Tuning the volume per atom of Sr2ZnWO6 (Fm-3m) by pressure

The aim here is to find the pressure at which the volume per atom of Sr2ZnWO6 (Fm-3m) reaches 12.296 Å³, within 0.030 Å³. The calculations use PBEsol in GPAW. Only the settings 0, 2, 4 and 8 GPa were available for the calculations.

At 4 GPa, the first calculation gives 12.151 Å³.

The value so far is too low. Since pressure lowers the volume per atom, the next setting should lie on the side that corrects this, so we try 0 GPa, which gives 12.458 Å³.

A linear estimate from the last two runs puts the target near 2.1 GPa, so we run at 2 GPa, the closest setting available, and get 12.300 Å³.

That is close enough to the target of 12.296 Å³, and the search stops after three runs.